# Adjusting strain along [100] under uniaxial stress to reach a target effective hole mass for ZrHfTi2O8 (Cmm2)

The aim is to find the strain along [100] under uniaxial stress at which the effective hole mass of ZrHfTi2O8 (Cmm2) reaches 2.294 mₑ, within 0.010 mₑ. This is determined with AM05 calculations in SIESTA. The calculations used crystal structures relaxed with r2SCAN. Runs are available at -1, -0.5, 0, +0.5 and +1 % and at no intermediate or further settings.

A first run at 0 % results in 2.205 mₑ. The result is too low. A second run at -0.5 % is needed to see the direction of the change and gives 2.136 mₑ. A straight line through the last two runs reaches the target at about +0.64 %. The nearest available setting is +0.5 %, which gives 2.294 mₑ. The result is within the tolerance, which ends the search. In total, three runs were needed.